# Searching crystals that contain arsenic for a wanted band gap

Among 16 crystals that contain arsenic, we look for one that reaches a band gap of 0.484 eV, within 0.060 eV, calculating each candidate with PBE in GPAW. The crystal structures come from an earlier relaxation with PBEsol.

For every candidate, we already know the mean atomic mass, listed here:

```
candidate     structure  mean atomic mass (u)
Al3GaAsP3           R3m                  39.8
Mg3SbAs            Pmm2                  53.9
Al3AsP2           I-4m2                  36.3
MgHgAs2O7            C2                  44.2
AgAsSe2            R-3m                  85.2
GaIn2SbAs2           Cm                  95.2
AgSnAs         P4_2/mmc                 100.5
Ga2In2AsN3           Cm                  60.8
GaIn2AsN2          Imm2                  67.0
Ga2InAsP2          P3m1                  65.2
Al2AsN               Cm                  35.7
Ga3In3Sb2As4       P3m1                  91.4
In3As2P          P6_3mc                  87.5
KCrAs2S7             C2                  42.3
Ga4SbAs2P          Pmm2                  72.7
Ga6SbAs2P3           Cm                  65.2
```

Earlier results for crystals that contain arsenic show that those with a higher mean atomic mass mostly have a smaller band gap, and this guides the choice of the next candidate.

Starting with MgHgAs2O7, we find a band gap of 1.719 eV.

Too high, so we pick a crystal with a higher mean atomic mass, namely In3As2P at 87.5 u. It yields 0.000 eV.

The last two points, on a straight line, place the target near a mean atomic mass of 75.3 u. We choose Ga4SbAs2P, whose mean atomic mass of 72.7 u comes closest, and obtain 0.307 eV.

The value falls short, so the search moves to a lower mean atomic mass. GaIn2AsN2, at 67.0 u, returns 0.000 eV.

Against the rule of thumb, GaIn2AsN2 takes us further from the target. The mean atomic mass does not decide the outcome alone. Since the value is too low, we choose Mg3SbAs, with a lower mean atomic mass of 53.9 u. The calculation gives 0.459 eV.

This crystal is therefore the one the search looks for.